**A survey of crystals that contain indium in search of a wanted transverse speed of sound**

To find a crystal among 15 crystals that contain indium whose transverse speed of sound is 1.90 km/s, within 0.09 km/s, we run PET-MAD-S 1.6 calculations in UPET for one candidate at a time. For each candidate the volume per atom is already known from earlier calculations. These values are collected below.

| candidate | volume per atom (Å³) |
|---|---|
| GaInTeS2 (Cc) | 28.8 |
| AlInSbP (Pmm2) | 27.2 |
| TiInN2 (P4/mmm) | 11.2 |
| Ga5InP6 (P3m1) | 21.1 |
| ScAlIn2N4 (P3m1) | 14.0 |
| YSc2In3N6 (P3m1) | 12.4 |
| Zr3InN4 (Pm-3m) | 12.3 |
| BaIn2AgIr (I4mm) | 25.1 |
| GaInN2 (P4/mmm) | 11.1 |
| Y5InN6 (P2/m) | 14.4 |
| GaIn2BiSb2 (Imm2) | 34.0 |
| In4Sb3P (P-4m2) | 32.4 |
| Al2In2SbAs3 (Pmm2) | 27.1 |
| ZrInN2 (P4/mmm) | 12.5 |
| Al2In2As3P (Pm) | 24.8 |

Earlier results help here. Among crystals that contain indium, those whose volume per atom is larger mostly have a transverse speed of sound that is lower, and this guides the choice.

The search opens with ZrInN2, whose transverse speed of sound is 3.84 km/s. Since the result is too high, we move to GaInTeS2, whose volume per atom of 28.8 Å³ is larger. Its result is 1.91 km/s. This is the crystal we wanted, and the search ended after two runs.